This search goes through 11 films that contain tin looking for an ionisation energy of 4.599 eV, within 0.100 eV. We run PBE in VASP 6.6.1 on one candidate at a time.

For each candidate, the band gap is known from calculations done before. The values are:

| candidate | crystal structure | film | band gap (eV) |
|---|---|---|---|
| GeSn(110) | zinc blende | 8.8 Å, H-capped | 0.556 |
| SiGe2Sn(001) | C2/m | 14.2 Å, H-capped | 0.419 |
| SnO2(001) | Pa-3 | 5.2 Å | 1.014 |
| Si3Sn(100) | Fmm2 | 8.1 Å, H-capped | 1.192 |
| CsRbSnBr6(110) | F-43m | 15.7 Å | 1.494 |
| MgSnTeC(11-20) | R3m | 7.8 Å | 0.206 |
| MgSnO3(11-20) | R-3 | 5.3 Å | 1.989 |
| HfSnO4(010) | P2_1/m | 3.5 Å | 2.800 |
| GeSnS2(010) | Cm | 4.0 Å | 1.280 |
| La2SnS5(100) | Pbam | 7.9 Å | 0.952 |
| K2SnTe3(001) | Cmce | 8.8 Å | 1.407 |

For films that contain tin, past results suggest that a higher ionisation energy usually comes with a larger band gap. We pick candidates with that in mind.

Our first calculation, for CsRbSnBr6(110), gives 6.637 eV. Too high. Going to a smaller band gap, we tried MgSnTeC(11-20) (0.206 eV) and got 4.542 eV. That matches the target of 4.599 eV, so this crystal is our answer and the search is done.